This part of the work searches over share of O replaced by F for Li3BiO4 (P2/c) until its gap between filled and empty levels matches 0.423 eV to within 0.090 eV, using r2SCAN calculations in the unnamed code. Runs are only possible at 0, 4.17, 6.25 and 12.5 %.

First up is the run at 12.5 %, which gives 0.000 eV. A value that is too low from the very end of the range narrows things down to one side. Our next run therefore used 4.17 %, and it returned 0.396 eV. With that inside the tolerance, we can stop. The search used two runs altogether.